### SnSeS (P3m1): biaxial strain in the (0001) plane required for a specified minimum direct gap

Target: a minimum direct gap of 1.4 eV for SnSeS (P3m1), within 0.1 eV. Setting varied: biaxial strain in the (0001) plane. Each run is calculated with r2SCAN+D3(BJ) in VASP. Runs are available only at the following settings: 0, +1, +2 and +3 %.

A first calculation at +1 % gives 1.7 eV. The value is above the target, and the direction is not yet known. A second run is made at +3 %, giving 1.1 eV. From the last two runs, a linear estimate places the target at about +2.0 %. At +2 %, the nearest setting available, the result is 1.4 eV. This value is close enough to the target, and the search stops here.